At which share of Al replaced by In the lattice parameter a of AlSiCN (P3m1) comes to 3.198 Å, within 0.008 Å, is settled here by calculations with PBEsol in Quantum ESPRESSO 7.5. Within this work, runs are possible at 0, 33.3, 66.7 and 100 % and at no other settings.

With 100 % as the first setting, the result is 3.246 Å.

A value that is too high at an end of the range leaves just one direction to go. So the search moves to 66.7 %. This run gives 3.196 Å.

Since this result is close enough to the target of 3.198 Å, the search ends.

By interpolation between the runs, the exact value of 3.198 Å corresponds to about 68.0 %.